## The biaxial strain in the (11-20) plane at which HfTi2CN2 (P3m1) attains a prescribed density

The question considered here is which biaxial strain in the (11-20) plane brings the density of HfTi2CN2 (P3m1) to 8.232 g/cm³, to within 0.030 g/cm³. It is answered by calculations in CP2K 2026.2 with PBE. Runs were possible at -4.5, -3, -1.5 and 0 % only, and the discussion below is confined to these settings.

At −4.5 %, the initial calculation yields a value of 8.778 g/cm³. At −1.5 %, the calculation gives 8.417 g/cm³. This setting was selected because the preceding value was too high and because stretching a crystal usually lowers its density. From the last two runs, a linear estimate gives about 0.0 %. Of the available settings, 0 % lies closest, and it yields 8.237 g/cm³. As this value is within the tolerance of the target, the search is concluded, having required three runs in total.

For reference, the following table lists every run in the sequence in which it was performed.

| strain (%) | density (g/cm³) |
|---|---|
| −4.5 | 8.778 |
| −1.5 | 8.417 |
| 0 | 8.237 |